# Solving for the strain along [0001] under uniaxial stress at which Ga2SbAs (R3m) reaches a target density

We seek the strain along [0001] under uniaxial stress at which Ga2SbAs (R3m) has a density of 5.256 g/cm³, within 0.008 g/cm³. The calculations use r2SCAN in the unnamed code. The search is limited to the settings 0, +1.5, +3 and +4.5 %.

At 0 %, the first run yields 5.413 g/cm³.

The value so far is too high. We know that stretching a crystal usually lowers its density. The next setting is therefore +3 %. It gives 5.307 g/cm³.

The linear estimate from the last two runs is about +4.4 %. We run the nearest setting, +4.5 %. The result is 5.253 g/cm³.

This is within the tolerance. The search ends.